The aim is the share of In replaced by Al that brings the density of In6As5P (Cm) to 4.101 g/cm³ within 0.090 g/cm³. The calculations use PET-OMat-S in UPET. Calculations are available only at 0, 33.3, 66.7, 83.3 and 100 %.

Starting at 83.3 %, we obtain 3.787 g/cm³. Since the result falls short of the target and the direction of change is not yet known, a second run follows at 100 %, yielding 3.403 g/cm³. The linear estimate from the last two runs places the target near 70 %. We run at 66.7 %, the closest available setting, and obtain 4.139 g/cm³. The target of 4.101 g/cm³ is thus met within the tolerance, and the search stops here.